Question: which of 12 crystals of three elements has an effective hole mass of 0.9 mₑ, within 0.1 mₑ? The effective hole mass is calculated with PBE+D3(BJ) in GPAW 26.7.0, one candidate at a time. For each candidate, the minimum direct gap from earlier calculations is as follows.

| candidate | structure | minimum direct gap (eV) |
|---|---|---|
| YScCl6 | R3 | 4.1 |
| Ga5InSe6 | Cm | 0.7 |
| AlGaSe3 | Pmn2_1 | 0.6 |
| Pd3P2S8 | P-3m1 | 1.5 |
| Y2SeS2 | P-3m1 | 1.9 |
| W3MoSe8 | P-6m2 | 1.3 |
| CaCdF4 | P4/nmm | 2.8 |
| GaInS2 | Pm | 1.0 |
| Ga3InSe4 | Cm | 0.6 |
| ZrHf4S10 | C2/m | 0.9 |
| WMo3S8 | Pmm2 | 1.4 |
| ZrHfS4 | P-3m1 | 1.4 |

Earlier results for crystals of three elements show that those with a larger minimum direct gap mostly have a larger effective hole mass. This guides the choice of candidates. The first candidate is GaInS2. Its effective hole mass comes out as 0.3 mₑ. This is too low, so a crystal with a larger minimum direct gap is next: CaCdF4, with a minimum direct gap of 2.8 eV. It gives 1.2 mₑ. A straight line through the last two results puts the target at a minimum direct gap of about 2.2 eV. Of the remaining candidates, Y2SeS2 comes nearest (1.9 eV). It gives 1.3 mₑ. The result for Y2SeS2 moved away from the target, against the rule of thumb. The minimum direct gap is therefore not all that counts. The search continues. Since the result exceeds the target, the search turns to W3MoSe8, whose minimum direct gap is smaller, at 1.3 eV. Its result is 0.9 mₑ. This meets the target within the tolerance, and the search among the crystals ends here.